This entry seeks, among 11 crystals that contain aluminium, one with an elastic constant C33 of 249.8 GPa, within 10.0 GPa. The elastic constant C33 is calculated for one candidate at a time with PBEsol in VASP 6.6.1. Earlier calculations give the mean nearest-neighbour distance of each candidate, as listed below.

<table>
<tr><th>candidate</th><th>structure</th><th>mean nearest-neighbour distance (Å)</th></tr>
<tr><td>Ti2Al5W</td><td>P4/mmm</td><td>2.7404</td></tr>
<tr><td>Al4P3N</td><td>R3m</td><td>2.1865</td></tr>
<tr><td>GaAlSb2</td><td>P3m1</td><td>2.6552</td></tr>
<tr><td>Al2BN3</td><td>P3m1</td><td>1.7198</td></tr>
<tr><td>AlAgSe2</td><td>R-3m</td><td>2.4689</td></tr>
<tr><td>ZnAlSbTe</td><td>R3m</td><td>2.6294</td></tr>
<tr><td>LiMgAlF6</td><td>P312</td><td>1.8578</td></tr>
<tr><td>Cr4AlGa</td><td>P4/nmm</td><td>2.4348</td></tr>
<tr><td>TiAlN2</td><td>I-42d</td><td>1.9207</td></tr>
<tr><td>Sc2AlBN4</td><td>P4/mmm</td><td>1.9705</td></tr>
<tr><td>Al6Sb2AsP3</td><td>P3m1</td><td>2.4342</td></tr>
</table>

For crystals that contain aluminium, earlier results show that the elastic constant C33 is mostly lower where the mean nearest-neighbour distance is larger. This rule guides which candidate comes next. Starting with Al2BN3 gives 583.9 GPa. Too high a value calls for a larger mean nearest-neighbour distance. The candidate ZnAlSbTe, with 2.6294 Å, is calculated next and gives 97.5 GPa. A straight line through the last two results puts the target at a mean nearest-neighbour distance of about 2.3446 Å. Of the remaining candidates, Al6Sb2AsP3 comes nearest (2.4342 Å) and gives 139.5 GPa. Joining the two latest results by a straight line points to a mean nearest-neighbour distance of roughly 1.9216 Å. TiAlN2, with 1.9207 Å, is nearest among those left and yields 253.3 GPa. This crystal matches the target of 249.8 GPa and is the one that was looked for. The search ends after four runs.